Problem: find a crystal among 13 crystals of four elements with a Debye temperature of 288 K, within 20 K. Method: calculate the Debye temperature with PET-OMat-S in UPET 0.3.1, candidate by candidate. Earlier calculations give the volume per atom of each candidate, as listed in the table below.

```
candidate	structure	volume per atom (Å³)
GeBiSbTe4	C2/m	31.3
Al4In2As5P	Cm	24.8
NaLaAsI	P4/mmm	31.7
TiAl2BiO6	R3	10.6
MgPbTeSe	R3m	28.1
Ni3Pt5Si3Ge	Pm	14.2
Sc2AlGaN4	Pmmm	10.5
ZrNb2MoN4	P3m1	11.2
Cu2AgAuSn2	I4mm	18.7
Ta2NbAsO10	Cm	13.2
YFeBi2O6	R3	14.5
Ni2PdIrSi4	Pm	13.6
TiAlNiRu	P4mm	13.6
```

The choice is guided by earlier results for crystals of four elements, in which a larger volume per atom mostly comes with a lower Debye temperature.

The first candidate is TiAlNiRu, with a Debye temperature of 487 K. This is too high, so the next candidate should have a larger volume per atom: Cu2AgAuSn2, with 18.7 Å³. It gives 204 K. To bring the value up, we pick a crystal whose volume per atom is smaller: YFeBi2O6, at 14.5 Å³. The result is 292 K. No further crystals need to be checked, since this one is within the tolerance of the target.